Setting the uniaxial stress of Hf3Ti2N5 (R-3m) through the strain along [0001] under uniaxial stress

The uniaxial stress of Hf3Ti2N5 (R-3m) should reach -3.56 GPa, within 0.70 GPa. The strain along [0001] under uniaxial stress needed for this is found from PBE calculations in VASP 6.6.1. Calculations are available only at the following settings: -2, -1, +1 and +2 %.

The run at +1 % comes first and gives 3.40 GPa.

The result is too high, and because more stretching needs more tensile stress, the next setting is -1 %. It yields -3.35 GPa. That meets the target: at -1 % the value is -3.35 GPa, after two runs.